The task is to find the thickness of a hydrogen-capped film with (111) faces at which the minimum direct gap of Ge (diamond) reaches 0.67 eV, within 0.02 eV. r2SCAN calculations in GPAW provide the answer. Before these runs, PBEsol relaxes each crystal structure. The available runs cover 6.5, 9.8, 13.1 and 16.4 Å and no settings in between.

The search begins at 9.8 Å, which gives 0.77 eV. The value exceeds the target. A single run gives no direction, so we try 13.1 Å next and get 0.66 eV. That meets the target of 0.67 eV within the tolerance, and the search stops.